**Finding the biaxial strain in the (0001) plane that gives EuZn2SeC (P3m1) the wanted mean nearest-neighbour distance**

What we want is the biaxial strain in the (0001) plane at which EuZn2SeC (P3m1) has a mean nearest-neighbour distance of 2.308 Å, give or take 0.001 Å. To find it, we run MACE-MPA-0 calculations in MACE. Our options for the calculation are -3, -2, -1 and 0 %. Any answer has to be one of these.

The first run, at 0 %, gives 2.313 Å.

Here is the reasoning. The value is too high, and stretching a crystal usually moves its atoms apart. Following that, we pick -2 % and get 2.303 Å.

If the change were linear, the target would be at about -1.0 %. Nearest to that is -1 %, and the run there gives 2.308 Å.

That is within the tolerance, so we stop.